Our target is an energy above the bulk of 0.26 J/m², within 0.01 J/m², among 9 sheets that contain lead. The energy above the bulk is calculated one crystal at a time with r2SCAN+D3(BJ) in VASP. For reference, these are the mean nearest-neighbour distances of the candidates from earlier calculations.

```
candidate           form  mean nearest-neighbour distance (Å)
Ga2GePbTe2  single layer                                2.594
PbI2            3 layers                                3.243
HgPbSe2         2 layers                                2.704
SnPbI6          2 layers                                2.930
PbF4            2 layers                                2.043
PbO             2 layers                                2.228
ZrPbBr6         2 layers                                2.685
HgPbTe2         3 layers                                2.890
CdPbTe2     single layer                                2.881
```

We can use a trend from earlier results. For sheets that contain lead, the energy above the bulk is mostly lower where the mean nearest-neighbour distance is larger. Starting with PbO, we get 0.35 J/m². Above the target, so we choose ZrPbBr6, whose mean nearest-neighbour distance of 2.685 Å is larger, and obtain 0.16 J/m². Below the target, so we choose Ga2GePbTe2, whose mean nearest-neighbour distance of 2.594 Å is smaller, and obtain 0.25 J/m². That is within the tolerance, so the search is over.